### Biaxial strain in the (0001) plane as a control parameter for the density of LaFe2BiO6 (R32)

At which biaxial strain in the (0001) plane does the density of LaFe2BiO6 (R32) reach 8.388 g/cm³, within 0.010 g/cm³? This section answers the question with PBEsol calculations in VASP 6.6.1. Calculations are available only at -2.4, -1.6, -0.8 and 0 %.

The first run, at 0 %, gives 8.239 g/cm³. So far the value is too low. It is known that stretching a crystal usually lowers its density. The next run accordingly used −0.8 % and obtained 8.312 g/cm³. From a linear estimate through the last two points, the target lies at about −1.63 %. The next run therefore uses −1.6 % and gives 8.387 g/cm³. With this result inside the tolerance, the search is complete.